Finding a crystal of the right volume per atom among crystals of space group Pm that contain oxygen

Among 10 crystals of space group Pm that contain oxygen, we look for one whose volume per atom is 12.0 Å³, allowing 0.2 Å³. Each candidate's volume per atom is calculated in turn using r2SCAN in VASP 6.6.1. Each candidate's mean atomic mass is known already. These values are listed below.

```
candidate     mean atomic mass (u)
MgHg3O4                      86.26
MgZn3O4                      35.56
TiSi2GeO8                    25.39
MgCd3O4                      53.19
Rb2Y2S3O                     57.62
CdCu4HgSi2O8                 46.96
Nb2BiSbO10                   48.32
LaLu2YO6                     67.38
ZnGa2In2CuO8                 44.71
Mg2ZnCdO4                    36.30
```

To decide which candidate to try, we rely on earlier results for crystals of space group Pm that contain oxygen, in which those with a higher mean atomic mass mostly also have a larger volume per atom. We start with ZnGa2In2CuO8 and obtain a volume per atom of 11.7 Å³. The value is too low. A higher mean atomic mass should help, so we take CdCu4HgSi2O8, whose mean atomic mass is 46.96 u, and obtain 12.0 Å³. The search is thus finished after two runs, since this crystal is the one we set out to find.